## Finding the thickness of a film with (110) faces that gives CsSrCl3 (Cmcm) a desired electron affinity

For CsSrCl3 (Cmcm), the thickness of a film with (110) faces is sought at which its electron affinity comes to 1.97 eV, within 0.01 eV, by means of PBEsol calculations performed with Quantum ESPRESSO. Calculations are available only at 4.1, 8.3, 12.4 and 16.5 Å, so the answer can be given only in terms of these settings.

The search begins at 8.3 Å, where the calculation yields 2.07 eV. Since the result is too high and the direction of change is not yet known, a second run is carried out at 4.1 Å, which yields 2.20 eV.

The change took the result further from the target, so the next calculation is made on the other side, at 12.4 Å, and returns 1.97 eV. Since this agrees with the target of 1.97 eV within the tolerance, no further runs are needed.